The question considered here is which share of Cd replaced by Zn brings the mean nearest-neighbour distance of CdSe (wurtzite) to 2.4501 Å, to within 0.0050 Å. It is answered by calculations in VASP with PBEsol. Runs were possible at 0, 25, 50, 75 and 100 % only, and the discussion below is confined to these settings.

The first calculation, at 100 %, gives 2.4408 Å. With the initial run placed at the end of the range and its result lying below the target, every remaining candidate setting lies on a single side. Of these, 75 % is taken next, and it gives 2.4649 Å. The results for the adjacent settings 75 % and 100 % bracket the target of 2.4501 Å, and no setting lies between them. Since neither result is within the tolerance, the search concludes without success. The best available setting is 100 %, which gives 2.4408 Å, while linear interpolation places the target at about 90 %.